Locating a prescribed density of states near the Fermi level within crystals of space group Fmm2

Among 9 crystals of space group Fmm2, the search looks for a density of states near the Fermi level of 1.7 states/eV per atom, allowing 0.1 states/eV per atom. Each candidate is calculated separately with LAK in VASP 6.6.1. The structures used here come from a prior relaxation with PBEsol.

The following table gives the mean atomic mass of each candidate, known before the search.

```
candidate	mean atomic mass (u)
Al3InCu2	54
Al3Cu2Ir	67
Si3C	24
PtRh7	114
Al3NiCu2	44
Al3InAu2	98
Al3CoCu2	44
TiAlW	86
PtRu7	113
```

For crystals of space group Fmm2, earlier results link a higher mean atomic mass to a higher density of states near the Fermi level in most cases. Candidates are chosen with this in mind.

For Al3Cu2Ir, the first candidate, the density of states near the Fermi level is 0.3 states/eV per atom. Since the value is below the target, the search moves to a higher mean atomic mass. PtRh7, at 114 u, yields 1.7 states/eV per atom. This crystal is the one sought, and the search stops after two runs.